# Exercise: finding a wanted band gap among crystals that contain caesium

Our target is a band gap of 8.2 eV, with a tolerance of 0.3 eV. The candidates are 10 crystals that contain caesium. We compute their band gaps one by one with G0W0@PBE in VASP. The crystal structures were relaxed beforehand with PBEsol. Each candidate's mean atomic mass is given below. These values are known before the search begins.

```
candidate          structure  mean atomic mass (u)
CsSbF6                   R-3                    46
CsKCl2                  R-3m                    61
CsSnI2Br              P4/mmm                   117
Cs2NaInCl6             Fm-3m                    62
Cs3Bi                  Fm-3m                   152
Cs2BrCl                 R-3m                    95
CsRbPtCl6              F-43m                    70
CsRbSe                P4/nmm                    99
CsNaF2                P4/mmm                    48
CsCdCl3     cubic perovskite                    70
```

Earlier results give us a guide for crystals that contain caesium. In them, the mean atomic mass and the band gap mostly move in opposite directions. So a higher mean atomic mass points to a smaller band gap.

A first calculation for CsRbPtCl6 yields a band gap of 4.3 eV.

That value is too low. A lower mean atomic mass should help, so we try CsSbF6 (46 u). The result is 9.6 eV.

We draw a straight line through the last two results. It reaches the target near a mean atomic mass of 52 u. The closest candidate left is CsNaF2 (48 u), which gives 7.1 eV.

Step one is to fix the range. By the search rule and the results so far, the mean atomic mass of the wanted crystal lies between 46 u and 48 u. Step two is to compare the untried candidates with this range. No candidate falls within it. The closest result stays with CsNaF2, at 7.1 eV.